# A target minimum direct gap among crystals that contain selenium

We want a crystal with a minimum direct gap of 1.2 eV, to within 0.1 eV, from a list of 11 crystals that contain selenium. The calculations, with HSEsol in VASP, go one candidate at a time. Before these calculations, each structure was relaxed with another method, PBE. To guide the choice, the table below gives the mean atomic mass of each candidate, which is known in advance.

| candidate | structure | mean atomic mass (u) |
|---|---|---|
| Zn2Hg2SeS3 | P3m1 | 88 |
| Zn2SeS | P3m1 | 60 |
| Zn3Cd4Te6Se | R3m | 106 |
| Zn2PbSeS2 | P3m1 | 80 |
| MgZn2SeS2 | P3m1 | 50 |
| SnPbSe2 | R-3m | 121 |
| InSe | Pnnm | 97 |
| Ge2SnTeSe2 | P3m1 | 92 |
| Zn2HgSeS2 | P3m1 | 79 |
| MgZnSeS | P3m1 | 50 |
| Zn3Cd2TeSe4 | Imm2 | 86 |

Among crystals that contain selenium, a higher mean atomic mass has mostly gone together with a smaller minimum direct gap in earlier results, and the search makes use of this.

First in line is Zn2PbSeS2, with a result of 1.4 eV. This is too high, so the next candidate should have a higher mean atomic mass: Zn3Cd2TeSe4, with 86 u. It gives 1.3 eV. That result lies within the tolerance, which makes this crystal the one being sought. The search ends after two runs.